The aim is to locate the biaxial strain in the (0001) plane for which the strain normal to the plane of GeSn4Te2S3 (R3m) comes to -0.576 % within 0.100 %, using PBE in CP2K 2026.2. The calculations can only be done at -1, -0.5, +0.5 and +1 %, not at values in between.

At -0.5 %, the first result is 0.623 %.

The value so far is too high, and since a crystal that is stretched in a plane usually gets thinner across it, the next setting to try is +1 %, which gives -1.238 %.

A straight line through the last two runs reaches the target at about +0.47 %. The nearest available setting is +0.5 %, which gives -0.619 %.

That falls within the tolerance, so no further runs are needed.